Biaxial strain in the (0001) plane and the mean nearest-neighbour distance of Co9Mo (P-6m2)

Calculations with PBEsol in the unnamed code show at which biaxial strain in the (0001) plane the mean nearest-neighbour distance of Co9Mo (P-6m2) comes to 2.4419 Å, within 0.0004 Å. Only the settings -1.6, -0.8, 0, +0.8 and +1.6 % are available for runs.

A first run at 0 % gives 2.4398 Å. The value so far is too low. It is known that stretching a crystal usually moves its atoms apart. The next run therefore used +1.6 % and gave 2.4442 Å.

The last two runs define a straight line. It meets the target near +0.76 %. The nearest setting we can use is +0.8 %, which gives 2.4420 Å. This meets the target of 2.4419 Å within the tolerance. The search ends after three runs.

The table below lists all runs in the order they were made.

```
strain (%)	mean nearest-neighbour distance (Å)
0	2.4398
1.6	2.4442
0.8	2.4420
```